### Which of the crystals that contain aluminium came closest to the wanted formation energy

Which of 10 crystals that contain aluminium had a formation energy of -2.59 eV/atom, within 0.09 eV/atom? To find out, we calculated the formation energy of one candidate at a time, using MACE-MPA-0 in MACE. For each candidate, the volume per atom was available from earlier calculations, and we gathered these values into the table below.

<table>
<tr><th>candidate</th><th>structure</th><th>volume per atom (Å³)</th></tr>
<tr><td>AlGaSe3</td><td>R-3</td><td>21.967</td></tr>
<tr><td>AlNiCu2</td><td>R-3m</td><td>12.470</td></tr>
<tr><td>TiAlFeCo</td><td>F-43m</td><td>12.294</td></tr>
<tr><td>GaAlSb2</td><td>F-43m</td><td>29.860</td></tr>
<tr><td>AlGaInAs3</td><td>P3m1</td><td>25.583</td></tr>
<tr><td>SrAl2PbO6</td><td>P4/mmm</td><td>11.337</td></tr>
<tr><td>AlGa2Sb2As</td><td>Cm</td><td>27.738</td></tr>
<tr><td>Al4CuAg</td><td>P4/mmm</td><td>18.409</td></tr>
<tr><td>AlGaInSb3</td><td>Imm2</td><td>31.780</td></tr>
<tr><td>BeAlGaO4</td><td>P2_1/m</td><td>11.124</td></tr>
</table>

Among crystals that contain aluminium, a larger volume per atom had mostly gone together with a higher formation energy in earlier results. This pattern helped us decide which candidate to try.

1. As the first candidate we took Al4CuAg. The result was 0.11 eV/atom.
2. We were above the target. Following the rule of thumb, we tried BeAlGaO4, whose volume per atom of 11.124 Å³ is smaller. The result was -2.65 eV/atom.

Since this matched the target of -2.59 eV/atom closely enough, we had found the crystal we wanted.